We calculate the transverse strain of WO3 (ReO3 type) with PBEsol in VASP at several values of the strain along [001] under uniaxial stress, and stop when it reaches −0.060 % within 0.010 %. We restrict the search to -2, -1, +1 and +2 %, since the setup allows runs at these settings only.

At −1 %, the first calculation yields 0.069 %. The current value is too high, and a crystal that is stretched in one direction usually shrinks across it. The next run therefore uses +2 % and returns −0.124 %.

A straight line through the last two runs reaches the target at about +1.0 %. The nearest available setting is +1 %, and it gives −0.065 %. This falls within the tolerance, which completes the search in three runs.